At which biaxial strain in the (10-10) plane does Na2Pt (P6_3/mmc) attain a mean nearest-neighbour distance of 2.934 Å, to within 0.001 Å? This was determined from MACE-MPA-0 calculations performed with MACE 0.3.16. Calculations are available only at the following settings: 0, +0.5, +1 and +1.5 %.

At +0.5 %, the calculation gives 2.923 Å. Because stretching a crystal usually moves its atoms apart, a value that is too low indicates on which side the target lies. The next run was therefore made at +1 % and yielded 2.929 Å. A linear estimate from the last two results places the target near +1.42 %. At the closest available setting, +1.5 %, we obtain 2.934 Å. With the target of 2.934 Å reproduced within the tolerance, the search is complete.